# Finding the pressure that gives Na2Cd3Te4 (P-43m) the wanted volume per atom

We looked for the pressure at which the volume per atom of Na2Cd3Te4 (P-43m) comes to 33.47 Å³, give or take 0.08 Å³. All runs were done with rSCAN in VASP 6.6.1. Keep in mind that results exist only at 0, 0.5, 1 and 1.5 GPa.

At 0.5 GPa, the first result is 34.00 Å³. The value so far is too high. Since pressure lowers the volume per atom, the next setting to try is 1 GPa, which gives 33.48 Å³. This is close enough to the target of 33.47 Å³, and the search ends after two runs.